## Finding the pressure that gives HfSn3O8 (Pmmm) a chosen band gap

Our aim is a band gap of 1.71 eV for HfSn3O8 (Pmmm), within 0.01 eV, by choosing the pressure. We find the right setting through r2SCAN calculations done with VASP. The crystal structures were not relaxed with the same method. That step had already been done with PBEsol. Keep in mind that runs are possible at 0, 1.5, 3, 4.5 and 6 GPa and at no other settings.

A first run at 4.5 GPa gives a value of 1.65 eV. We are too low so far, but one point alone does not show the direction. A run at 3 GPa gives 1.60 eV. By a linear estimate through the last two runs, the target lies near 6.3 GPa. The run at 6 GPa, the nearest available setting, gives 1.71 eV. The result is within the tolerance of the target value, so no further runs are needed. In total the search took three runs.